Solution: choosing among films that contain phosphorus by ionisation energy

Problem: which of 13 films that contain phosphorus has an ionisation energy of 8.17 eV, to within 0.07 eV? We calculate the ionisation energy with PBE in GPAW, one candidate at a time. The structures used here were not relaxed with the same method: they had been relaxed with PBEsol beforehand.

The table below lists the band gap for each candidate, taken from earlier calculations.

```
candidate,crystal structure,film,band gap (eV)
B3PN2(11-20),P3m1,5.5 Å,1.1
Li4PC2N3(110),Amm2,6.0 Å,3.0
Zn2PI(11-20),R3m,4.0 Å,2.7
Al2PN(11-20),P3m1,8.6 Å,1.1
AlB3PN3(010),Cm,7.0 Å,0.9
BaNaP(10-10),P-62m,20.4 Å,0.6
Al2GaAs2P(11-20),P3m1,5.9 Å,0.3
Al2GaAsP2(100),Imm2,11.7 Å,1.1
In3SbP2(100),I-4m2,4.3 Å,1.1
RbTiPBr2(11-20),P-6m2,8.4 Å,0.2
InBP2(11-20),R3m,5.4 Å,0.2
GaPO4(110),C222_1,5.0 Å,4.6
Al3Ga2As2P3(010),Cm,7.8 Å,1.2
```

Earlier results for films that contain phosphorus show that those with a larger band gap mostly have a higher ionisation energy. We use this to decide which candidate to try next.

Starting with Al2GaAsP2(100), we find an ionisation energy of 5.46 eV. As the value falls short of the target, the next candidate is chosen with a larger band gap. This is Li4PC2N3(110) (3.0 eV), which yields 4.72 eV. Here the trend breaks down: Li4PC2N3(110) ends up further from the target. We keep in mind that the band gap is only a rough guide and continue. With the value too low, the next choice is GaPO4(110), which has a larger band gap of 4.6 eV and gives 8.14 eV. So this is the crystal we were looking for.